**Finding the right pressure for a target volume per atom in HgCdTe2 (P3m1)**

At which pressure does the volume per atom of HgCdTe2 (P3m1) come to 36.0 Å³, within 0.2 Å³? I tried to answer this with PBE calculations in GPAW. Only the following settings could be computed: 0, 1, 2 and 4 GPa.

I started at 2 GPa and got 34.5 Å³.

So far the value was too low. It is well established that pressure lowers the volume per atom, so the next setting to try was 1 GPa, and it gave 35.4 Å³.

A straight line through the last two runs reaches the target at about 0.3 GPa. The nearest setting available is 0 GPa, and it gives 36.3 Å³.

The search finishes without a match. The target of 36.0 Å³ falls between the results for the neighbouring settings 0 GPa and 1 GPa, yet both miss it by more than the tolerance. I would pick 0 GPa, at 36.3 Å³, as the closest, and a straight line between the two results crosses the target at roughly 0.3 GPa.